Which pressure gives BeTe (zinc blende) a density of 5.44 g/cm³, within 0.02 g/cm³? We answer this with PET-OMAD-S calculations in UPET. Here the calculation accepts only a few settings, namely 0, 2, 4 and 6 GPa.

We begin at 2 GPa, which gives 5.29 g/cm³.

So far the result is too low. We know that pressure raises the density. This points us to 6 GPa, and the run there gives 5.59 g/cm³.

If we draw a straight line through the last two results, it hits the target near 4.0 GPa. At 4 GPa, the nearest setting, we obtain 5.45 g/cm³.

The result matches 5.44 g/cm³ within the tolerance, which ends the search.

All runs from the steps above appear below, listed in the order we made them.

<table>
<tr><th>pressure (GPa)</th><th>density (g/cm³)</th></tr>
<tr><td>2</td><td>5.29</td></tr>
<tr><td>6</td><td>5.59</td></tr>
<tr><td>4</td><td>5.45</td></tr>
</table>